At what strain along [110] under uniaxial stress is the maximum zone-centre phonon frequency without LO shift of Ba2ZrTiO6 (Fm-3m) equal to 847.0 cm⁻¹, within 0.5 cm⁻¹? We settle this with rigid-ion Morse calculations in LAMMPS 22 Jul 2025. Only the settings 0, +0.5, +1 and +1.5 % can actually be computed here.

Starting at 0 %, we obtain 856.4 cm⁻¹. We started at the edge of the range and landed too high. From here the search can only go one way, so we try +1 %. This gives 849.8 cm⁻¹. Going by a straight line through the two latest runs, the target sits at about +1.42 %. We run at +1.5 % and obtain 846.9 cm⁻¹. This is within the tolerance, and no further runs are needed.